Here the task is to tune the strain along [001] under uniaxial stress until the transverse strain of NbNi3 (I4/mmm) is 0.346 %, within 0.070 %. The runs are done with PBEsol in VASP. Keep in mind that runs exist for -2, -1, +1 and +2 % only.

The calculation at +2 % comes out at -0.639 %. At this point the result is too low, and a crystal that is stretched in one direction usually shrinks across it. The search therefore continues with +1 %, which yields -0.333 %.

A straight line through the last two runs reaches the target at about -1.2 %. The nearest available setting is -1 %, which gives 0.343 %. That meets the target of 0.346 % within the tolerance, and the search ends.